Which biaxial strain in the (0001) plane gives ScRuGe (P-62m) a volume per atom of 16.16 Å³, within 0.03 Å³? Runs with LAK in VASP are used to find it. Runs are available only at -3.6, -2.4, -1.2 and 0 %.

Run one is at −1.2 % and gives 16.50 Å³.

So far the result is too high. Because stretching a crystal usually gives it more volume, the search moved to −3.6 %. That run gave 16.15 Å³.

This value lies close enough to the target of 16.16 Å³. The search is complete.